## Target electron affinity for MgO (rock salt) and the thickness of a film with (110) faces that gets there

For MgO (rock salt), at which thickness of a film with (110) faces does the electron affinity come to 2.473 eV within 0.010 eV? This is settled by MS2 calculations in VASP 6.6.1. Before these calculations, all structures were relaxed with PBE. The set-up allows 6, 9, 12 and 15 Å only, so any answer has to come from one of these.

A first calculation at 15 Å comes out at 2.439 eV.

As the opening run used the end-most setting and the result was too low, the search can only go one way from here. 9 Å gave 2.544 eV.

Between 9 Å and 15 Å the value passes the target, so 12 Å is tried next. Result: 2.472 eV.

This meets the target of 2.473 eV to within the tolerance, and the search ends.

Full list of runs, earliest at the top:

```
thickness (Å)	electron affinity (eV)
15	2.439
9	2.544
12	2.472
```